A minimum direct gap of 1.594 eV, to within 0.100 eV, is sought among 9 crystals of four elements. One candidate at a time is calculated with r2SCANh in VASP 6.6.1. The calculations were performed on structures previously relaxed at the r2SCAN level. The following table gives the mean atomic mass, already known, for every candidate.

| candidate | structure | mean atomic mass (u) |
|---|---|---|
| CaCu2GeTe4 | I-42m | 93.77 |
| KHf2BiO6 | I-42m | 70.11 |
| BaTiSi3O9 | P-6c2 | 29.53 |
| Hf2NiPtGe2 | P-4m2 | 126.00 |
| Zn2Cd2SeS3 | R3m | 66.34 |
| GaInCdO4 | R3m | 51.56 |
| Mg2ZnCdS4 | Cm | 44.33 |
| Al2In3Sb3As2 | R3m | 91.35 |
| LaYAl2O6 | P-3m1 | 37.78 |

Among crystals of four elements, those with a higher mean atomic mass have mostly been found to have a smaller minimum direct gap. The choice is guided accordingly.

The first candidate is CaCu2GeTe4, and its minimum direct gap comes out as 1.456 eV. Since the result is too low, a lower mean atomic mass is required. The candidate Al2In3Sb3As2 (91.35 u) gives 0.300 eV. Contrary to the rule of thumb, the result for Al2In3Sb3As2 moved away from the target. The mean atomic mass is therefore not a sufficient guide, and the search is continued. Since the result is too low, a lower mean atomic mass is required. The candidate Zn2Cd2SeS3 (66.34 u) gives 1.524 eV. The target, 1.594 eV, is met by this crystal, which is therefore the one sought.